Matching a maximum atomic spin moment within films that contain boron

We search 10 films that contain boron for a maximum atomic spin moment of 1.8 μB within 0.1 μB, running r2SCAN in VASP for one candidate after another. Before these calculations, all structures had been relaxed with PBEsol. The table lists the density of states near the Fermi level of each candidate, taken from earlier calculations.

```
candidate     crystal structure                    film  DOS within 0.2 eV of the Fermi level (states/eV per atom)
AlFe2B2(100)               Cmmm                   7.2 Å                                                      0.494
FeNiB(110)                 Fmmm                   5.3 Å                                                      0.569
FeB(110)               I4_1/amd                   4.1 Å                                                      0.545
Mn2B(100)                I4/mcm                   7.5 Å                                                      0.641
Fe4B3(001)                 C2/c                   7.4 Å                                                      0.509
CrB2(11-20)              P6/mmm                   4.4 Å                                                      0.326
Fe3NiB4(001)                  –  8 Å, Ni at the surface                                                      0.390
MnB(001)                   Pnma                   8.1 Å                                                      0.497
Fe2MoB4(001)               Immm                  12.5 Å                                                      0.358
FeB4(001)                  Pnnm                   7.5 Å                                                      0.204
```

In earlier results for films that contain boron, the maximum atomic spin moment is mostly larger where the density of states near the Fermi level is higher. The search relies on this within these crystals.

Starting with Fe4B3(001), we obtain a maximum atomic spin moment of 2.7 μB. Too high. The next candidate, Fe2MoB4(001), has a lower density of states near the Fermi level of 0.358 states/eV per atom and gives 2.1 μB. From a linear estimate, the target lies at a density of states near the Fermi level of about 0.282 states/eV per atom. Among the candidates left, CrB2(11-20) is closest with 0.326 states/eV per atom, giving 1.2 μB. No untried candidate has a density of states near the Fermi level between 0.326 states/eV per atom and 0.358 states/eV per atom, which is where the results and the search rule place the wanted crystal. The search therefore stops after three runs. Of all results, the one for Fe2MoB4(001) came closest, at 2.1 μB.